**AlCuAgPt (Pmmm): setting the mean nearest-neighbour distance by strain along [010] under uniaxial stress**

Calculations in SevenNet 0.13.0 with SevenNet-l3i5 are used here. They should find the strain along [010] under uniaxial stress at which AlCuAgPt (Pmmm) reaches a mean nearest-neighbour distance of 2.6388 Å, within 0.0006 Å. The choice of settings is fixed. Calculations can be done at -1.6, -0.8, 0, +0.8 and +1.6 %, and at no other values.

First try: 0 %. This gives 2.6433 Å. Here the result is too high. It is known that stretching a crystal usually moves its atoms apart. Following this, we try −1.6 %. It yields 2.6371 Å. Draw a straight line through the last two results. It hits the target at about −1.16 %. We run the nearest setting, −0.8 %, and get 2.6402 Å. At this point the search stops. Neither −1.6 % nor −0.8 % is within the tolerance, although 2.6388 Å lies between their results. The two are neighbours. Closest is −0.8 %, with 2.6402 Å. Interpolating linearly gives about −1.16 % for the target.

Below, the same runs are shown as a table, from first to last.

```
strain (%)  mean nearest-neighbour distance (Å)
0                                        2.6433
−1.6                                     2.6371
−0.8                                     2.6402
```